Among 16 films that contain oxygen, we look for one with an ionisation energy within 0.1 eV of 8.3 eV. Calculations with r2SCAN in VASP are run for one candidate at a time.

We begin from earlier calculations, which give the following mean nearest-neighbour distance for the candidates.

\begin{tabular}{lrrr}
\hline
candidate & crystal structure & film & mean nearest-neighbour distance (Å) \\
\hline
ZrGeO4(101) & I4\_1/a & 8.8 Å & 1.8193 \\
ScNbO4(001) & P2/c & 7.6 Å & 1.9185 \\
ZrSO(100) & P4/nmm & 3.6 Å & 2.2650 \\
Na3PN2O6(010) & Imm2 & 5.2 Å & 1.5954 \\
KTcO4(001) & I4\_1/a & 6.3 Å & 1.8866 \\
ZrHfO4(010) & Pmmn & 5.4 Å & 2.0630 \\
SiO2(001) & P4\_12\_12 & 5.3 Å & 1.5631 \\
CdSeO4(100) & Pmn2\_1 & 6.6 Å & 1.7475 \\
ZrO2(100) & C2/m & 6.3 Å & 2.0051 \\
CaLi2SiO4(100) & I-42m & 7.6 Å & 1.7846 \\
SnO2(001) & P4\_2/mnm & 6.4 Å & 1.9840 \\
CdTiO3(10-11) & R-3 & 4.3 Å & 1.8853 \\
MgO(10-10) & wurtzite & 8.6 Å & 1.9145 \\
Ag2O(111) & Pn-3m & 8.1 Å & 2.0628 \\
HfO2(100) & P4\_2/nmc & 8.8 Å & 2.0432 \\
CaLaAlO4(100) & I4mm & 9.3 Å & 2.0202 \\
\hline
\end{tabular}

Among films that contain oxygen, a larger mean nearest-neighbour distance mostly goes with a lower ionisation energy, according to earlier results. We use this to choose the next candidate.

For the first candidate, Na3PN2O6(010), the calculation gives 5.4 eV. The result is below the target. We therefore turn to a crystal with a smaller mean nearest-neighbour distance, namely SiO2(001) (1.5631 Å), and obtain 8.3 eV. No further crystals need to be checked, since this one is within the tolerance of the target.